**Finding the biaxial strain in the (001) plane at which Zr2NiPt (Amm2) reaches a target volume per atom**

We seek the biaxial strain in the (001) plane at which the volume per atom of Zr2NiPt (Amm2) reaches 17.306 Å³ within 0.030 Å³, using calculations with PBEsol in VASP. Calculations are available only at -1.5, -0.75, 0, +0.75 and +1.5 %.

The calculation at 0 % comes first and gives 17.566 Å³.

As stretching a crystal usually gives it more volume and the result so far is too high, the search moves to -1.5 %, giving 17.294 Å³.

The result matches the target of 17.306 Å³ within tolerance, and no further runs are needed.